# Point defects in crystals that contain tellurium: selection by maximum gap near the Fermi level

The aim is to find, among 8 point defects in crystals that contain tellurium, one with a maximum gap near the Fermi level of 0.85 eV to within 0.01 eV. Candidates are calculated one after another using WC in SIESTA 5.4.2. Known from earlier calculations, the distance to the site's neighbours of the candidates is as follows.

| candidate | crystal structure | defect | mean distance to neighbours (Å) |
|---|---|---|---|
| CdTe | wurtzite | 5.56% Al | 2.71 |
| Na6MnTe4 | P6_3mc | 12.5% Sb | 2.64 |
| Bi2Sb2Te3S3 | – | Ti-doped, sheet, cell of 20 atoms | 2.74 |
| Zn5TeSe2S2 | I-4m2 | 20% Al | 2.36 |
| Ga2TeSe | – | 25% Sb, sheet | 2.70 |
| KLiTe | P4/nmm | 25% Co, +1.5% biaxial strain in the (001) plane | 2.73 |
| ScTeI | – | 25% Sb, sheet | 2.88 |
| Cd5Te4S | R3m | I-doped, cell of 30 atoms | 3.03 |

Among point defects in crystals that contain tellurium, a larger distance to the site's neighbours has mostly gone with a smaller maximum gap near the Fermi level in earlier results. The choice of candidate follows this.

The search starts with I-doped Cd5Te4S, whose maximum gap near the Fermi level is found to be 0.30 eV. The value is below the target. Moving to a smaller distance to the site's neighbours, the search turns to Na6MnTe4 with 12.5% Sb (2.64 Å), which gives 0.90 eV. A straight line through the last two results places the target at a distance to the site's neighbours of about 2.67 Å. Of the remaining candidates, Ga2TeSe with 25% Sb comes closest (2.70 Å), and it gives 0.88 eV. Joining the last two results by a straight line gives a distance to the site's neighbours of roughly 2.79 Å for the target. With a distance to the site's neighbours of 2.74 Å, Ti-doped Bi2Sb2Te3S3 is the closest of those left, and its result is 0.85 eV. With this value inside the tolerance, the search is complete after four runs.